Target: a lattice parameter c of 6.49 Å for Si (P6_3/mmc), tolerance 0.05 Å. Variable: share of Si replaced by Ga. Calculations: PBEsol in VASP. Calculations can be carried out for 0, 2.78, 6.25 and 25 % only, and at no other setting.

Starting at 25 %, the calculation gives 6.66 Å. The extreme setting used first gave a value above the target, so the search continues on one side only, with 2.78 %. The result is 6.35 Å. From a straight line through the two latest results, the target falls at roughly 12.8 %. The closest available setting is 6.25 %. It yields 6.39 Å. The results for the adjacent settings 6.25 % and 25 % enclose 6.49 Å, yet each lies outside the tolerance. The closest result belongs to 6.25 % and amounts to 6.39 Å. Joining the two results by a straight line gives an estimate of about 13.2 % for the target.

For reference, the runs described above are tabulated here in chronological order.

| share replaced (%) | c (Å) |
|---|---|
| 25 | 6.66 |
| 2.78 | 6.35 |
| 6.25 | 6.39 |